At what biaxial strain in the (001) plane does the volume per atom of SiGe5N8 (Pm) reach 12.38 Å³, within 0.03 Å³? Calculations with PET-OMat-S in UPET are used to answer this. The available runs are limited to the settings -0.8, 0, +0.8 and +1.6 %.

A first run at +0.8 % gives 12.46 Å³. The last value was too high, and stretching a crystal usually gives it more volume. Accordingly, 0 % is tried next and yields 12.33 Å³. Between the adjacent settings 0 % and +0.8 % the result passes through the target of 12.38 Å³, but neither value is within the tolerance. The best available is 0 %, at 12.33 Å³. By linear interpolation the target would be reached at about +0.31 %.